How I found the biaxial strain in the (001) plane for a chosen band gap in AlInAsP (Pmm2)

The question is at which biaxial strain in the (001) plane the band gap of AlInAsP (Pmm2) reaches 1.43 eV, within 0.01 eV. I answered it with r2SCAN+D4 calculations in VASP 6.6.1. I can only run the calculations at -1.5, -1, -0.5 and 0 %, so the answer has to come from one of those settings.

My first run was at 0 %, which gives 1.48 eV. With the first run placed at one end of the range of settings and its result too high, all remaining candidates lie on a single side. Among them, −0.5 % comes next, and it gives 1.43 eV. That meets the target within the tolerance, after two runs.